The question is at which biaxial strain in the (001) plane the minimum direct gap of CuAg2C3S3N3 (Cm) reaches 2.644 eV, within 0.010 eV. I answer it with r2SCAN+D3(BJ)-ATM calculations in the unnamed code. The crystal structures were relaxed beforehand with r2SCAN. The protocol allows runs at 0, +1.2, +2.4 and +3.6 % and at no other settings.

My first calculation is at 0 %, with a result of 2.745 eV. The first run, at the extreme end of the available settings, gave a result that was too high, so only the settings on one side of it remain. I continue with +1.2 %, which gives 2.645 eV. This is close enough to 2.644 eV, so no further run is needed.